### Finding a crystal of chosen band gap among crystals of space group Fd-3m that contain nitrogen

Calculations with r2SCAN in VASP 6.6.1 are run on one candidate at a time to find which of 9 crystals of space group Fd-3m that contain nitrogen has a band gap of 2.620 eV, within 0.100 eV. Earlier calculations supply the mean nearest-neighbour distance for the candidates, tabulated here.

| candidate | mean nearest-neighbour distance (Å) |
|---|---|
| ZrNbN2 | 2.24 |
| Si3N4 | 1.80 |
| Zr3N4 | 2.14 |
| Sn3N4 | 2.12 |
| WN2 | 1.84 |
| Hf3N4 | 2.11 |
| Nb2CN | 2.20 |
| Ge3N4 | 1.93 |
| La2AsN | 2.81 |

In crystals of space group Fd-3m that contain nitrogen, as earlier results show, a smaller band gap mostly accompanies a larger mean nearest-neighbour distance. The search uses this as a guide. First comes ZrNbN2. Its band gap is 0.000 eV. The result falls short, so a smaller mean nearest-neighbour distance is tried: Si3N4, at 1.80 Å, gives 4.025 eV. Drawing a straight line through the last two points gives a mean nearest-neighbour distance of roughly 1.95 Å. Nearest among the rest is Ge3N4 (1.93 Å), yielding 2.636 eV. The search ends with this crystal, which meets the target after three runs.